## Searching among point defects in crystals that contain selenium for a particular change in volume per atom

Which of 9 point defects in crystals that contain selenium has a change in volume per atom of −0.5 %, within 0.1 %? I calculated the change in volume per atom with PBE+D3(BJ) in the unnamed plane-wave code, one candidate at a time.

Before choosing, it helps to look at the distance to the site's neighbours of the candidates, which earlier calculations have already supplied. The table below gathers them.

| candidate | crystal structure | defect | mean distance to neighbours (Å) |
|---|---|---|---|
| In4Te2SeS | P3m1 | Bi-doped, cell of 32 atoms | 2.8593 |
| WMoSe3S | Cm | P-doped, cell of 24 atoms | 2.4181 |
| GaInTeSe | R3m | 11.1% Si | 2.6246 |
| WMo3SeS7 | P3m1 | Cl-doped, cell of 48 atoms | 2.5086 |
| W2Mo2Se7S | Cm | P-doped, cell of 24 atoms | 2.4001 |
| Ga3InSe3S | P3m1 | 3.7% Cd | 2.6124 |
| GeSnSe2S2 | Pm | Bi-doped, cell of 24 atoms | 2.7928 |
| Al4Se3S | P3m1 | 25% As | 2.4121 |
| MoSeS | Cm | Bi-doped, cell of 24 atoms | 2.7203 |

Earlier results for point defects in crystals that contain selenium show that those with a larger distance to the site's neighbours mostly have a larger change in volume per atom, and I used this to guide my choice.

1. I started with Bi-doped In4Te2SeS, which gives 1.3 %.
2. Since the value is too high, I chose GaInTeSe with 11.1% Si, with a distance to the site's neighbours of 2.6246 Å, which is smaller. The result is −0.5 %.

This is the crystal I was looking for, and the search ends after two runs.